Task: among 10 crystals of space group R-3m, find one whose elastic constant C44 is 198.65 GPa, within 5.00 GPa. The elastic constant C44 comes from PET-OMat-S calculations in UPET, done one at a time.

Earlier calculations give the mean nearest-neighbour distance for each candidate, as listed below.

| candidate | mean nearest-neighbour distance (Å) |
|---|---|
| HfW4C5 | 2.1898 |
| Pb2TeSe | 3.1638 |
| Al5Ni2 | 2.5194 |
| LaLuH6 | 2.2081 |
| GdMg2Pt9 | 2.7556 |
| TiNbAl2Ru4 | 2.6378 |
| ZrNb6N7 | 2.2237 |
| Al2Co2Ag | 2.5347 |
| NiAg | 2.7075 |
| LaScAl2N4 | 2.1999 |

Previous results for crystals of space group R-3m suggest a link: a larger mean nearest-neighbour distance mostly comes with a lower elastic constant C44. The choice of candidates follows this.

The first calculation, for LaScAl2N4, gives 77.54 GPa.

Too low. The search moves to a smaller mean nearest-neighbour distance and takes HfW4C5 (2.1898 Å). Its result is 199.69 GPa.

The result meets the target value 198.65 GPa. This crystal is the one sought, found after two runs.